Among 8 crystals of space group P4/mmm that contain sulfur, we look for one with a maximum zone-centre phonon frequency without LO shift of 194 cm⁻¹, within 10 cm⁻¹. The maximum zone-centre phonon frequency without LO shift is calculated with PBEsol in CP2K 2026.2 for one candidate after another. We start from values of volume per atom that were already calculated for every candidate:

\begin{tabular}{lr}
\hline
candidate & volume per atom (Å³) \\
\hline
In8Te3SO8 & 17.198 \\
LaTiSO2 & 14.886 \\
CdSnS2 & 22.303 \\
GeSnS2 & 22.141 \\
Sn2SN & 19.839 \\
Cd2SeS & 21.312 \\
HfPbSO2 & 17.064 \\
Sn2TeS & 28.880 \\
\hline
\end{tabular}

Earlier results for crystals of space group P4/mmm that contain sulfur show that those with a larger volume per atom mostly have a lower maximum zone-centre phonon frequency without LO shift. We use this to guide the choice. We begin with LaTiSO2, for which the calculation gives 491 cm⁻¹. The value lies above the target. Moving to a larger volume per atom, we calculate GeSnS2, whose volume per atom is 22.141 Å³, and get 177 cm⁻¹. Joining the last two results by a straight line, we expect the target at a volume per atom near 21.748 Å³. The closest remaining candidate is Cd2SeS (21.312 Å³), which gives 199 cm⁻¹. The search is finished, since this crystal comes close enough to 194 cm⁻¹. It took three runs.